To find a crystal with an effective hole mass of 0.25 mₑ (within 0.04 mₑ) among 12 crystals that contain sulfur, I ran r2SCAN+D3(BJ) calculations in the unnamed code, one candidate after another. Earlier calculations already give us the band gap for every candidate, listed here:

| candidate | band gap (eV) |
|---|---|
| Cd4Te2SeS (P3m1) | 0.6 |
| AsTeS2 (P1) | 1.1 |
| MoS2 (P6_3/mmc) | 1.0 |
| HfSn2SeS5 (P3m1) | 1.1 |
| PH2C8SF3 (P-1) | 1.6 |
| ZrHf3Se3S5 (Cm) | 0.9 |
| Si2Te3S (Cm) | 0.9 |
| In4Se3S (P3m1) | 0.9 |
| WS2 (R3m) | 1.1 |
| ThSe2S (Pm) | 1.5 |
| MgHg4S5 (I-4m2) | 0.4 |
| CdS (zinc blende) | 1.6 |

Within crystals that contain sulfur, earlier results point to a larger effective hole mass for those with a larger band gap in most cases, so I used that as a guide.

1. CdS was calculated first and gave an effective hole mass of 0.35 mₑ.
2. With the result too high, I turned to ThSe2S, which has a smaller band gap (1.5 eV), and obtained 1.24 mₑ.
3. With ThSe2S the search went backwards, despite the rule of thumb, so the band gap evidently isn't everything. Being above the target, this pointed towards a smaller band gap, so I took ZrHf3Se3S5 next, with a band gap of 0.9 eV, and got 0.30 mₑ.
4. Since the result is above the target, I picked Cd4Te2SeS, whose band gap is smaller, at 0.6 eV. It came out at 0.26 mₑ.

This crystal fits the target, so no further candidates needed checking.